Task: find the pressure that gives H5C9SClO (P-1) a band gap of 4.234 eV, within 0.010 eV. The answer comes from r2SCAN50 calculations done in VASP 6.6.1. The structures were relaxed with a different method, HSE06+D3, before these calculations. The search is limited to the settings 0, 1, 2, 3 and 4 GPa, since runs are possible there and nowhere else.

The first setting is 0 GPa, and it gives 4.360 eV. An end setting was tried first, and the value it gave lies above the target. The remaining candidates are therefore all on one side. 2 GPa is next and yields 4.234 eV. That meets the target within the tolerance, so the search finishes with two runs.